Take Si3GeO8 (Immm). We change its biaxial strain in the (001) plane until the minimum direct gap is 4.48 eV, within 0.03 eV. The calculations are r2SCAN, done in VASP 6.6.1. The geometries were fixed in advance. They had been relaxed with PBEsol. The catch is that runs exist for -1.5, -0.75, 0, +0.75 and +1.5 % and for nothing in between.

At 0 %, the first run gives 4.65 eV. Too high. With only one point, the direction is unclear. A second run at -1.5 % gives 4.96 eV. Use the last two points for a linear estimate. That gives about +0.82 %. The available setting nearest to it is +0.75 %, with 4.49 eV. This meets the target 4.48 eV within the tolerance. No more runs are needed.